Matching a wanted maximum zone-centre phonon frequency without LO shift among crystals that contain titanium

The task is to find, among 11 crystals that contain titanium, one with a maximum zone-centre phonon frequency without LO shift of 400 cm⁻¹ within 20 cm⁻¹. The maximum zone-centre phonon frequency without LO shift is calculated with rev-vdW-DF2 in VASP, candidate by candidate. Earlier calculations have already provided the bulk modulus of every candidate:

\begin{tabular}{lrr}
\hline
candidate & structure & bulk modulus (GPa) \\
\hline
TiTaS4 & P-3m1 & 47 \\
TiSeS & P3m1 & 38 \\
TiTe2 & CdI2 type & 35 \\
TiPbBr6 & P312 & 11 \\
TiSiC2 & P-6m2 & 163 \\
TiSe2 & CdI2 type & 40 \\
TiPtSe2S2 & Cm & 40 \\
Zr2TiVS8 & P-3m1 & 40 \\
TiN & rock salt & 288 \\
TiS2 & CdI2 type & 41 \\
PbTiO3 & P4mm & 81 \\
\hline
\end{tabular}

In earlier results for crystals that contain titanium, the maximum zone-centre phonon frequency without LO shift is mostly higher where the bulk modulus is higher. This is used to pick candidates.

1. Starting with Zr2TiVS8, we obtain a maximum zone-centre phonon frequency without LO shift of 367 cm⁻¹.
2. The result is below the target, so the next candidate has a higher bulk modulus. TiS2, at 41 GPa, gives 367 cm⁻¹.
3. Since the value is too low, we pick TiTaS4, whose bulk modulus is higher at 47 GPa. The result is 393 cm⁻¹.

This is the crystal that was looked for, and the search ends.